**Finding the biaxial strain in the (10-10) plane that gives SiC (wurtzite) a chosen density**

The aim here is to find the biaxial strain in the (10-10) plane at which the density of SiC (wurtzite) reaches 3.36 g/cm³, to within 0.01 g/cm³. This was done with calculations using Tersoff in LAMMPS. For this part of the report, the only settings that could be modelled were -1, -0.5, 0, +0.5 and +1 %.

The first run, at +1 %, gives 3.24 g/cm³. It is known that stretching a crystal usually lowers its density. As the result up to this point was too low, this pointed towards +0.5 %, which gave 3.27 g/cm³. A straight line through the last two runs reaches the target at about -1.00 %. The nearest available setting is -1 %, which gives 3.36 g/cm³. This lies close enough to the target of 3.36 g/cm³, and the search was therefore stopped after three runs.